The band gap of Na2LiF3 (P-3m1) should come to 8.61 eV, within 0.02 eV. Calculations in GPAW with HSE06@PBE show at which biaxial strain in the (0001) plane this happens. All structures were relaxed with PBE before these calculations. Runs are possible only at -2, -1, 0, +1 and +2 %.

At 0 %, the first result is 8.77 eV. The value lies above the target, and a single point gives no direction. We therefore try +1 % and get 8.66 eV. The result moves closer but still misses the target. A run further on, at +2 %, gives 8.57 eV. +1 % and +2 % sit next to each other in the list of settings. Their results enclose 8.61 eV, but each misses it by more than the tolerance. The search stops here with +2 % as the closest, at 8.57 eV. A straight line between the two points crosses the target near +1.6 %.